The aim was to find the biaxial strain in the (10-10) plane at which the minimum direct gap of AlN (wurtzite) reached 4.40 eV, within 0.01 eV. This was done with PBEsol calculations in PySCF 2.15.1. Prior to these calculations, LDA had been used to relax the crystal structures. The calculations were restricted to the settings -0.8, 0, +0.8 and +1.6 %, and no other values were accessible.

The search began at 0 %, which gave 4.47 eV. Too high a value had been obtained, and with only one run the direction was unclear. At -0.8 %, the second run gave 4.53 eV. Drawing a straight line through the last two results placed the target near +0.93 %. The closest setting available was +0.8 %, and it gave 4.40 eV. The result lay within the tolerance of the target, so the search for 4.40 eV was complete after three runs.

The runs were recorded as follows, listed in the order of execution.

```
strain (%)  minimum direct gap (eV)
0                              4.47
-0.8                           4.53
0.8                            4.40
```